At which strain along [100] under uniaxial stress does the density of Be2Ge2Pb (P4/nmm) come to 7.332 g/cm³, within 0.006 g/cm³? We answer this with PBEsol calculations in VASP. We can run the calculation at 0, +1.5, +3 and +4.5 %, and at no other setting.

The first run is at +4.5 %. It gives 7.263 g/cm³. The value so far is too low. We know that stretching a crystal usually lowers its density. The next setting is therefore +1.5 %. It gives 7.316 g/cm³. The linear estimate from the last two runs is about +0.6 %. We run the nearest setting, 0 %. The result is 7.345 g/cm³. Setting 0 % and setting +1.5 % sit next to each other. Their results enclose 7.332 g/cm³. Neither is within the tolerance. We report 0 %, which gives 7.345 g/cm³. The target would be reached at about +0.7 % by linear interpolation.